Calculations with r2SCAN+D3(BJ) in GPAW search 13 crystals that contain zinc for a bulk modulus of 72.8 GPa, within 2.0 GPa, one candidate at a time. The table below collects the volume per atom of every candidate, taken from earlier calculations.

```
candidate      structure  volume per atom (Å³)
ZnHgSe2           P6_3mc                25.514
Zn2AgAu          Heusler                15.294
ZnSe         zinc blende                22.246
CdZnS2             P-4m2                21.873
ZnCd2Te2S           P3m1                29.023
ZnSe           rock salt                18.418
ZnSe            wurtzite                22.205
LiZnP       half-Heusler                15.115
Zn3HgSe2S2          P3m1                22.288
ZnCl2           P4_2/nmc                23.458
ZnS          zinc blende                19.160
ZnHg2Te2S           P3m1                29.446
ZnSe              P4/nmm                21.890
```

Among crystals that contain zinc, a larger volume per atom mostly goes with a lower bulk modulus, as earlier results show. The search uses this to pick candidates. We begin with ZnSe (wurtzite) and obtain 68.3 GPa. Too low, so we pick a crystal with a smaller volume per atom. The choice is CdZnS2, at 21.873 Å³, which gives 72.1 GPa. With this result, the search has found the crystal it looks for.